The task is to determine at which biaxial strain in the (0001) plane the volume per atom of NaBiS2 (R-3m) comes to 23.185 Å³ within 0.020 Å³. Each run is a PBE+D3(BJ) calculation in GPAW 26.7.0. We are restricted to the settings -1.5, -1, -0.5 and 0 %, and no other runs can be performed.

A first calculation at -0.5 % yields 23.058 Å³. At this stage the value is too low. It is known that stretching a crystal usually gives it more volume, and so the setting 0 % should bring the value closer to the target. The run gives 23.186 Å³. The result lies within the tolerance, and the search for 23.185 Å³ is complete after two runs. Interpolation between the calculated points puts the setting for exactly 23.185 Å³ at roughly -0.004 %.